## Choice of biaxial strain in the (11-20) plane for a required strain normal to the plane in ZnTe (wurtzite)

We need the biaxial strain in the (11-20) plane that brings the strain normal to the plane of ZnTe (wurtzite) to -1.493 %, within 0.200 %. Runs are made with r2SCAN in VASP. The run grid is fixed at -3, -1.5, +1.5 and +3 %. Points between these settings cannot be run.

Run 1 at -1.5 % gives 1.164 %. Current result: too high. From physics, a crystal that is stretched in a plane usually gets thinner across it. So the search moves to +1.5 %. Result: -0.972 %. Still short of the target. We continue in the same direction to +3 % and get -1.852 %. The target -1.493 % sits between the results for +1.5 % and +3 %. These settings are neighbours, and no setting lies between them. Neither result is within the tolerance. Best result: -1.852 %, from +3 %. Estimated crossing point on a straight line: about +2.4 %.

For reference, each run is listed below in sequence.

| strain (%) | normal strain (%) |
|---|---|
| -1.5 | 1.164 |
| 1.5 | -0.972 |
| 3 | -1.852 |